This memo records a search for the shear strain between [0001] and [11-20] at which Ti2GaC (P6_3/mmc) has a mean nearest-neighbour distance of 2.2402 Å, within 0.0020 Å, using PET-OMAD-S in UPET 0.3.1. Calculations can be carried out for 0, +1.8, +3.6 and +5.4 % only, and at no other setting.

A first calculation at 0 % returns 2.2710 Å. First run at an extreme setting: value too high. Remaining settings are all on one side. Next run: +1.8 %, result 2.2601 Å. A straight line through the last two runs reaches the target at about +5.1 %. The nearest available setting is +5.4 %, which gives 2.2400 Å. The result meets the target of 2.2402 Å within tolerance. The search ends after three runs.